At what share of Se replaced by P does the entropy at 298 K of LaSe (rock salt) come to 33.7 J/(K·mol of atoms), within 0.3 J/(K·mol of atoms)? Calculations with PBEsol in VASP provide the answer. I could run the calculations only at the following settings: 0, 25, 50, 75 and 100 %.

A first run at 25 % resulted in 37.8 J/(K·mol of atoms). The result lay above the target, and with only one run the direction was unclear. A run at 75 % gave 34.5 J/(K·mol of atoms). Going further in the same direction, to 100 %, gave 33.1 J/(K·mol of atoms). This search found no suitable setting. For the neighbouring settings 75 % and 100 %, the results lie on either side of 33.7 J/(K·mol of atoms), each outside the tolerance. I take 100 %, at 33.1 J/(K·mol of atoms), as the closest, and linear interpolation suggests about 89 %.